We look for the pressure that brings the lattice parameter b of Al3InAs4 (P2/m) to 3.701 Å, within 0.005 Å, using r2SCAN calculations in VASP 6.6.1. Each candidate setting must come from this list: 0, 2.5, 5 and 7.5 GPa.

The first run, at 2.5 GPa, gives 3.763 Å. So far the result is too high, and physics points the way: pressure usually shortens the lattice parameters. The search therefore tries 7.5 GPa and obtains 3.699 Å. This result lies close enough to the target of 3.701 Å, and the search ends after two runs.